For Co6NiPt (P-6m2), the goal is a density of 11.36 g/cm³ within 0.01 g/cm³, and the strain along [0001] under uniaxial stress that gives it is sought through PBEsol calculations in VASP 6.6.1. The available settings were limited to -1.6, -0.8, 0, +0.8 and +1.6 %.

The first run, at 0 %, gives 11.41 g/cm³. The value so far is too high. Since stretching a crystal usually lowers its density, the next setting is +0.8 %, which gives 11.36 g/cm³. With this value inside the tolerance, the search stops after two runs.